**Screening point defects in crystals that contain nitrogen for a given value of substitution energy**

One candidate at a time, r2SCAN calculations in VASP 6.6.1 give the substitution energy of 14 point defects in crystals that contain nitrogen, with the aim of reaching -2.1 eV within 0.4 eV.

Earlier calculations provide the change in volume per atom for every candidate, as listed in the table.

<table>
<tr><th>candidate</th><th>crystal structure</th><th>defect</th><th>change in volume (%)</th></tr>
<tr><td>Zr6CN5</td><td>P2/m</td><td>P-doped, cell of 24 atoms</td><td>4.25</td></tr>
<tr><td>Zr4Ru2N</td><td>Fd-3m</td><td>Hf-doped, cell of 28 atoms</td><td>-0.23</td></tr>
<tr><td>BaSi6N8O</td><td>Imm2</td><td>Al-doped, cell of 32 atoms</td><td>1.59</td></tr>
<tr><td>Zr2HfTi2N5</td><td>Cm</td><td>O-doped, cell of 30 atoms</td><td>0.09</td></tr>
<tr><td>SiGeSnN4</td><td>Imma</td><td>Al-doped, cell of 28 atoms</td><td>-0.29</td></tr>
<tr><td>TiTaCN</td><td>R3m</td><td>Bi-doped, cell of 28 atoms</td><td>3.71</td></tr>
<tr><td>Zr3HfN4</td><td>Cmmm</td><td>Bi-doped, cell of 32 atoms</td><td>2.53</td></tr>
<tr><td>AlN</td><td>rock salt</td><td>B-doped, cell of 32 atoms</td><td>0.54</td></tr>
<tr><td>YSc3InN5</td><td>R3m</td><td>O-doped, cell of 30 atoms</td><td>-0.26</td></tr>
<tr><td>Si3N4</td><td>I-43d</td><td>Al-doped, cell of 28 atoms</td><td>1.53</td></tr>
<tr><td>Li3BN2</td><td>P4_2/mnm</td><td>Zn-doped, cell of 24 atoms</td><td>7.38</td></tr>
<tr><td>Ge2SiN4</td><td>spinel</td><td>Ga-doped, cell of 28 atoms</td><td>0.51</td></tr>
<tr><td>Ti3CrN4</td><td>P4/mmm</td><td>B-doped, cell of 32 atoms</td><td>1.10</td></tr>
<tr><td>Si3Ge3N8</td><td>R3</td><td>Bi-doped, cell of 28 atoms</td><td>4.93</td></tr>
</table>

Among point defects in crystals that contain nitrogen, a larger change in volume per atom has mostly gone with a higher substitution energy in earlier results, and the search uses this as a guide.

Starting with B-doped AlN, the calculation gives 3.6 eV.

This is above the target, and O-doped YSc3InN5 is chosen next for its smaller change in volume per atom of -0.26 %. It yields -2.9 eV.

A straight line through the last two results puts the target at a change in volume per atom of about -0.16 %. Of the candidates left, Hf-doped Zr4Ru2N comes nearest (-0.23 %), and it gives -0.3 eV.

The search stops without a match. Based on the values obtained so far, a suitable crystal would need a change in volume per atom from -0.26 % to -0.23 %, and no remaining candidate has one in that range. Of the crystals computed, O-doped YSc3InN5 came nearest, with -2.9 eV.